Task: tune the biaxial strain in the (0001) plane until CdTe (wurtzite) has a density of 5.550 g/cm³, within 0.010 g/cm³. All runs are PBE in ABINIT. The available settings are limited to -3, -2, -1 and 0 %, and the answer must be sought among these.

Run 1 at -2 % gives 5.629 g/cm³.
0 % is the next setting to try, since the current value is too high and stretching a crystal usually lowers its density. It comes out at 5.486 g/cm³.
Going by a linear estimate, about -0.9 %. The nearest setting is -1 %, giving 5.557 g/cm³.
That meets the target: -1 % gives 5.557 g/cm³, after three runs.